The task is to find, among 13 crystals that contain lead, one whose band gap is 0.82 eV within 0.09 eV. Calculations use LDA in SIESTA, one crystal at a time.

Candidates and their formation energy, known from earlier calculations:

<table>
<tr><th>candidate</th><th>structure</th><th>formation energy (eV/atom)</th></tr>
<tr><td>PbS2</td><td>rutile</td><td>-0.018</td></tr>
<tr><td>CdPbS2</td><td>R3m</td><td>-0.549</td></tr>
<tr><td>PbSO3</td><td>P2_1/m</td><td>-1.694</td></tr>
<tr><td>ZrTiPb2O6</td><td>I4mm</td><td>-2.820</td></tr>
<tr><td>Ti2Pb2P3F3</td><td>Pmmm</td><td>-1.508</td></tr>
<tr><td>GePbP2</td><td>P3m1</td><td>0.185</td></tr>
<tr><td>Pb4Te3Se</td><td>C2/m</td><td>-0.436</td></tr>
<tr><td>MgPbS2</td><td>P4/mmm</td><td>-1.020</td></tr>
<tr><td>PbZrO3</td><td>cubic perovskite</td><td>-2.841</td></tr>
<tr><td>MgPb5Se2S4</td><td>Amm2</td><td>-0.676</td></tr>
<tr><td>ScPbSe2I</td><td>I-4m2</td><td>-1.021</td></tr>
<tr><td>PbSb2Te2S2</td><td>R3m</td><td>-0.140</td></tr>
<tr><td>PbZrO3</td><td>P4mm</td><td>-2.870</td></tr>
</table>

Earlier results for crystals that contain lead show that those with a higher formation energy mostly have a smaller band gap. This guides the choice here.

1. The first candidate is MgPb5Se2S4. Its band gap comes out at 0.56 eV.
2. That is too low, so a crystal with a lower formation energy is next: MgPbS2, at -1.020 eV/atom. It gives 0.00 eV.
3. MgPbS2 goes the wrong way despite its formation energy. Other factors count too, and the search continues. To bring the value up, PbSO3 follows, whose formation energy of -1.694 eV/atom is lower. Result: 3.36 eV.
4. The last two results, on a straight line, call for a formation energy near -1.184 eV/atom. ScPbSe2I comes closest with -1.021 eV/atom and gives 0.77 eV.

This crystal is the one looked for, found after four runs.